The task is to find the strain along [010] under uniaxial stress at which TaNb2VO10 (Pm) has a band gap of 1.465 eV, within 0.010 eV. Each trial is a PBE calculation in CP2K 2026.2. The calculations can be carried out only at the following settings: -2.4, -1.2, 0, +1.2 and +2.4 %.

At 0 % the calculation gives 1.405 eV. The result falls short of the target, and one run gives no sense of direction, so the next trial is at +2.4 %. It returns 1.328 eV.

From a linear estimate, about -1.9 % should hit the target. The closest available setting is -2.4 %, and its result is 1.520 eV. Drawing a straight line through the two most recent results, we expect the target near -1.0 %. We therefore run at -1.2 %, the closest setting to hand, and obtain 1.458 eV. The value is now close enough to 1.465 eV, and no further runs are needed.